**Al3In2P5 (R3m): in-plane stress against biaxial strain in the (10-10) plane**

Runs in VASP with r2SCAN are used to find the biaxial strain in the (10-10) plane at which the in-plane stress of Al3In2P5 (R3m) comes to 2.33 GPa, to within 0.20 GPa. Calculations are limited to -1.5, -0.75, +0.75 and +1.5 %.

Starting at -0.75 %, the value comes out at -1.22 GPa. The value so far is too low. Since more stretching needs more tensile stress, the next setting is +0.75 %, on the side this points to. It gives 1.18 GPa.

The last two runs, joined by a straight line, point to about +1.47 %. The run is made at +1.5 %, the nearest setting, and gives 2.32 GPa. This lies close enough to the target of 2.33 GPa, and the search stops after three runs.